To find the biaxial strain in the (10-10) plane at which the minimum direct gap of Zn3CdS4 (P3m1) is 1.45 eV, within 0.01 eV, I ran a series of calculations with PBE in the unnamed code. I should add that I can only run the calculations at -0.75, 0, +0.75 and +1.5 % and at nothing in between.

To begin with I tried 0 %, which gave 1.53 eV.
Since the result was too high and one point alone gives no direction, I added a run at +1.5 %, which came out at 1.37 eV.
A straight line through the last two runs reaches the target at about +0.75 %, and the nearest setting available is +0.75 %, which gave 1.45 eV.
Since this lies within the tolerance, the search was complete after three runs.